Among 13 bismuth-doped crystals, a crystal with a change in volume per atom of 2.9 % within 0.1 % is sought. The change in volume per atom is calculated for one candidate at a time, with PET-OMAD-S in UPET.

Earlier calculations give the distance to the site's neighbours of every candidate, as listed in the following table.

| candidate | crystal structure | defect | mean distance to neighbours (Å) |
|---|---|---|---|
| PdSe | P4_2/m | Bi-doped, cell of 32 atoms | 2.80 |
| Si4Ge3C | P-43m | Bi-doped, cell of 32 atoms | 2.48 |
| PdPtSiGe | P2_1/m | Bi-doped, cell of 32 atoms | 2.83 |
| KLaTi2O6 | Amm2 | Bi-doped, cell of 40 atoms | 2.73 |
| V | bcc | Bi-doped, cell of 32 atoms | 2.73 |
| Ti2TaNbRu4 | P4/mmm | Bi-doped, cell of 32 atoms | 2.79 |
| Zr2Hf2CN3 | R3m | Bi-doped, cell of 32 atoms | 2.45 |
| SiGe2Sn | Pm | Bi-doped, cell of 24 atoms | 2.73 |
| SnPbTeS | R3m | Bi-doped, cell of 28 atoms | 2.99 |
| Si3Ge | R3 | Bi-doped, cell of 24 atoms | 2.67 |
| WN | P6_3mc | Bi-doped, cell of 32 atoms | 2.39 |
| ZnSnTeSe | R3m | Bi-doped, cell of 28 atoms | 3.01 |
| ZrTi2N3 | Immm | Bi-doped, cell of 30 atoms | 2.36 |

Among bismuth-doped crystals, a larger distance to the site's neighbours has mostly gone with a smaller change in volume per atom in earlier results. The choice of candidate is guided by this.

The first candidate is Bi-doped ZrTi2N3, with a calculated change in volume per atom of 4.6 %. A larger distance to the site's neighbours is sought because the last value is too high. The candidate Bi-doped Si3Ge (2.67 Å) is taken and gives 2.8 %. This is the crystal that was looked for. The search is concluded after two runs.